Selection of crystals that contain silicon by minimum direct gap

The question addressed here is which of 14 crystals that contain silicon has a minimum direct gap of 3.410 eV, within 0.100 eV. The minimum direct gap is calculated for one candidate at a time with PBEsol in VASP. The formation energies of the candidates are known from previous calculations and are given below.

| candidate | structure | formation energy (eV/atom) |
|---|---|---|
| ZrHf2SiO8 | Cmmm | -3.30 |
| Hf5SiN8 | R-3m | -1.54 |
| ZrHfSi2Se8 | I-4m2 | -0.75 |
| Mg3ZnSi2Ge2N8 | P1 | -0.92 |
| TiSi3O8 | P2/m | -2.87 |
| Si2PbC3 | P6_3mc | 0.53 |
| HfNiSi | half-Heusler | -0.86 |
| LuScSi2O7 | C2 | -3.33 |
| ZrHfSi2O8 | P2 | -3.02 |
| Si3Ge4Sn | P-43m | 0.05 |
| Si13Ge | R3m | 0.00 |
| Si5PbN8 | F-43m | -0.72 |
| Si2GeSnO8 | P-4m2 | -2.12 |
| SiGe2Sn3N8 | C2/m | -0.16 |

Among crystals that contain silicon, previous calculations indicate that a higher formation energy generally accompanies a smaller minimum direct gap. The search is directed accordingly. For Hf5SiN8, the first candidate, the minimum direct gap is found to be 1.169 eV. The value lies below the target. The next candidate is therefore LuScSi2O7, with a lower formation energy of -3.33 eV/atom, and its calculation yields 4.853 eV. A straight line through the last two results places the target at a formation energy of about -2.63 eV/atom. Among the remaining candidates, TiSi3O8 comes nearest, with -2.87 eV/atom, and gives 1.160 eV. A linear estimate based on the last two calculations gives a formation energy of approximately -3.15 eV/atom. The search continues with ZrHfSi2O8, whose formation energy of -3.02 eV/atom is the nearest available, and obtains 3.401 eV. The value lies within the tolerance of the target, and the crystal sought has been identified after four runs.